For 12 crystals of space group P4/nmm that contain oxygen I look for a minimum direct gap of 1.30 eV, allowing 0.10 eV. The minimum direct gap is calculated in VASP 6.6.1 with r2SCAN, one candidate after another. The following table collects the volumes per atom of the candidates, taken from earlier calculations.

```
candidate,volume per atom (Å³)
ThSeO,19.221
Li2TiSiO5,10.056
CaCdO2,13.508
LaZnSbO,21.438
ZrSO,13.779
LaCuSO,16.863
LaCuTeO,20.438
ZrSeO,15.018
ZrTeO,20.666
Na2InH4IO4,14.304
BaNaZrBiO6,14.497
LaCuSeO,18.114
```

For crystals of space group P4/nmm that contain oxygen, earlier results show that a smaller minimum direct gap mostly comes with a larger volume per atom. This guides my choice among the candidates.

1. Beginning with LaCuTeO, I get 1.51 eV.
2. Since the result lies above the target, I choose a candidate with a larger volume per atom. It is LaZnSbO (21.438 Å³), and the result is 0.20 eV.
3. From the last two results, a straight line points to a volume per atom of about 20.598 Å³. I take ZrTeO, whose volume per atom of 20.666 Å³ is the closest remaining, and get 1.20 eV.

This is the crystal I was looking for.